At what strain along [0001] under uniaxial stress does the volume per atom of Zn3CdTe4 (P3m1) reach 30.02 Å³, to within 0.01 Å³? We answer this with calculations using PBE+D4 in VASP 6.6.1. The calculations can be carried out only at the following settings: 0, +0.5, +1 and +1.5 %.

At +0.5 % the calculation gives 29.86 Å³.

As the current value is too low and stretching a crystal usually gives it more volume, the search moves to +1.5 %. This gives 30.01 Å³. This lies within the tolerance, so we are finished after two runs.